To find the shear strain between [100] and [001] for which the mean nearest-neighbour distance of WMo2 (Fmmm) is 2.7054 Å (within 0.0020 Å), I ran a series of revPBE calculations in SIESTA. Only 0, +1.2, +2.4 and +3.6 % can be used as settings.

I started at 0 %, which gives 2.7530 Å. First run: an extreme setting, and the value is too high. There is nothing further out in that direction, so the search moves the other way. +2.4 % gives 2.7210 Å. Drawing a straight line through the two most recent results puts the target at roughly +3.6 %. The nearest setting I can use is +3.6 %. It gives 2.7051 Å. This falls within the tolerance, which ends the search after three runs.